**Setting the volume per atom of Cs2PdC2 (P-3m1) through the pressure**

The pressure is sought at which the volume per atom of Cs2PdC2 (P-3m1) reaches 28.15 Å³, within 0.10 Å³. This is answered by calculations with PET-OMat-S in UPET. Only the settings 0, 0.5, 1 and 2 GPa are available for runs.

The search is started at 1 GPa. The result is 29.17 Å³.

The present value is too high. The side to search is set by a known relation: pressure lowers the volume per atom. Accordingly 2 GPa is used. It yields 28.19 Å³.

With this, the tolerance is met after two runs. No further runs are made.